For NiPdSiGe (Pm), the biaxial strain in the (001) plane is adjusted until the mean nearest-neighbour distance comes to 2.4115 Å, within 0.0010 Å. The mean nearest-neighbour distance is calculated with PBE in SIESTA. Runs are available only at 0, +1.5, +3 and +4.5 %.

Run one is at +1.5 % and gives 2.4138 Å.

The last result was too high. The next setting was chosen on the side indicated by a known effect. That effect is that stretching a crystal usually moves its atoms apart. With 0 %, the value is 2.4086 Å.

The result for 0 % lies on one side of 2.4115 Å, and the result for +1.5 % lies on the other. No setting lies between 0 % and +1.5 %. Neither result is close enough. The nearer result belongs to +1.5 % and is 2.4138 Å. A linear estimate for the target setting is about +0.8 %.